The question is at what volume per atom the pressure of Pb (fcc) equals 5.9 GPa, give or take 0.2 GPa. Each run is a revPBE calculation in VASP. Only a fixed set of settings can be run here: 28.881, 29.11, 30.193, 31.536, 32.142, 34.133, 35.445 and 36.758 Å³.

At 28.881 Å³, the result is 6.4 GPa. We are too high at the moment. Since a smaller volume means a higher pressure, 31.536 Å³ is the sensible next step. It comes out at 1.5 GPa.

The linear estimate from the last two runs is about 29.15 Å³. The closest available setting is 29.11 Å³, and it gives 5.8 GPa. This meets the target, and we stop.